Locating a wanted maximum zone-centre phonon frequency without LO shift among crystals that contain germanium

For 10 crystals that contain germanium I look for a maximum zone-centre phonon frequency without LO shift of 264 cm⁻¹, allowing 20 cm⁻¹. The maximum zone-centre phonon frequency without LO shift is calculated in MACE 0.3.16 with MACE-MPA-0, one candidate after another.

For each candidate, the table gives its volume per atom from earlier calculations.

| candidate | structure | volume per atom (Å³) |
|---|---|---|
| ZrHfSiGeO8 | Cm | 12.10 |
| K2MgGeO4 | F-43m | 18.93 |
| CuGeSbSe | R3m | 25.29 |
| Co3RuSi3Ge | R3 | 11.79 |
| Ru2SiGe | P4/mmm | 13.21 |
| Ba2MoGeO6 | P4/mmm | 13.49 |
| CaAlGe | P-6m2 | 22.93 |
| Pt4SiGe3 | Pm | 16.36 |
| Y2GeS4 | I-4m2 | 23.89 |
| GeC | P3m1 | 12.38 |

I choose candidates with the help of earlier results for crystals that contain germanium: in these, the volume per atom and the maximum zone-centre phonon frequency without LO shift mostly move in opposite directions, so a larger volume per atom points to a lower maximum zone-centre phonon frequency without LO shift.

For CuGeSbSe, the first candidate, the result is 241 cm⁻¹. Since the result lies below the target, I choose a candidate with a smaller volume per atom. It is Y2GeS4 (23.89 Å³), and the result is 255 cm⁻¹. This crystal meets the target of 264 cm⁻¹, so the search ends here.